**A crystal with a chosen mean nearest-neighbour distance among crystals of space group I4/mmm**

Among 11 crystals of space group I4/mmm, which one has a mean nearest-neighbour distance of 2.6018 Å to within 0.0300 Å? I find out by calculating candidates one by one with PBEsol, in VASP.

Each candidate's mean atomic mass is given below. These values are known before the search starts.

| candidate | mean atomic mass (u) |
|---|---|
| Al2InN3 | 35.1 |
| GaRe3 | 157.1 |
| K2CaH4 | 17.5 |
| GaAu2 | 154.6 |
| InNi2Cu | 73.9 |
| HfCuGe | 104.9 |
| Ti3Ag | 62.9 |
| Zr2TaC3 | 66.6 |
| Ta2O5 | 63.1 |
| Lu3InN4 | 87.0 |
| Hf2GeO6 | 58.4 |

The choice is guided by a trend seen earlier for crystals of space group I4/mmm. Where the mean atomic mass is higher, the mean nearest-neighbour distance is mostly larger as well.

The first candidate is GaRe3, and its mean nearest-neighbour distance comes out as 2.6717 Å.

That is too high, so I turn to a crystal with a lower mean atomic mass: GaAu2, whose mean atomic mass is 154.6 u. It gives 2.7627 Å.

Contrary to the rule of thumb, GaAu2 lands further from the target. The mean atomic mass evidently does not decide everything, and the search goes on. Since the result lies above the target, I choose a candidate with a lower mean atomic mass. It is Lu3InN4 (87.0 u), and the result is 2.3337 Å.

The result stays under the target, so the next candidate should have a higher mean atomic mass. For HfCuGe, with 104.9 u, I get 2.5864 Å.

The search is complete after four runs, since this is the crystal sought.